**Search over strain along [100] under uniaxial stress for a wanted uniaxial stress of ZrHfTiN3 (Imm2)**

What strain along [100] under uniaxial stress brings the uniaxial stress of ZrHfTiN3 (Imm2) to 4.434 GPa, within 0.600 GPa? This was settled by calculations with r2SCAN, using the unnamed plane-wave code. No runs can be made at settings other than -1.6, -0.8, +0.8 and +1.6 %.

A first run was made at -0.8 % and gave -3.185 GPa. Because the result so far was too low and more stretching needs more tensile stress, +1.6 % was chosen next. It gave 6.227 GPa. By a linear estimate through the last two runs, about +1.14 % would be needed. At +0.8 %, the nearest setting available, 3.158 GPa was obtained. No setting was found that meets the tolerance. The target of 4.434 GPa lies between the results for the neighbouring settings +0.8 % and +1.6 %, but neither is close enough. The closest is +0.8 %, with 3.158 GPa. A straight line between the two results reaches the target at about +1.13 %.